## Locating the biaxial strain in the (100) plane at which Ta2Nb3VC6 (C2/m) reaches a target mean nearest-neighbour distance

Calculations with PBEsol in VASP determine at which biaxial strain in the (100) plane the mean nearest-neighbour distance of Ta2Nb3VC6 (C2/m) comes to 2.162 Å within 0.001 Å. The available settings are limited to 0, +0.75, +1.5 and +2.25 %.

A first run at +0.75 % gives a value of 2.172 Å. The value exceeds the target. To find the direction, we run a second calculation at +2.25 %, which gives 2.163 Å. The search therefore ends after two runs, since the result falls within the tolerance.